At what pressure does the lattice parameter a of AlN (rock salt) come to 4.0764 Å, within a tolerance of 0.0010 Å? This is settled by calculations at the MEAM level in LAMMPS. Calculations are, however, available only at 0, 1.5, 3 and 6 GPa, so the answer must be drawn from these settings alone.

We begin at 1.5 GPa, which gives 4.0839 Å. 3 GPa is the setting taken next. The reasoning is straightforward: the value is at present too high, and pressure usually shortens the lattice parameters. At 3 GPa the calculation gives 4.0769 Å. With the target met to within the tolerance, nothing further is required.